Finding the biaxial strain in the (001) plane that gives SiO2 (rutile) a chosen mean nearest-neighbour distance

The question here is at which biaxial strain in the (001) plane the mean nearest-neighbour distance of SiO2 (rutile) reaches 1.777 Å, within 0.001 Å. We answer it with PBE calculations in VASP 6.6.1. Keep in mind that calculations can be run only at -2, -1, 0, +1 and +2 %, so the answer has to be one of these settings.

A first run at +2 % yields 1.770 Å. Since the first run, at the very edge of the range, fell short of the target, the search could only move one way. The run at +1 % followed and returned 1.773 Å. A straight line through the last two runs reaches the target at about -0.3 %. The nearest available setting is 0 %, which gives 1.775 Å. A linear estimate from the last two runs puts the target near -1.0 %. We run at -1 %, the closest setting available, and get 1.777 Å. This is within the tolerance, so the search ends here.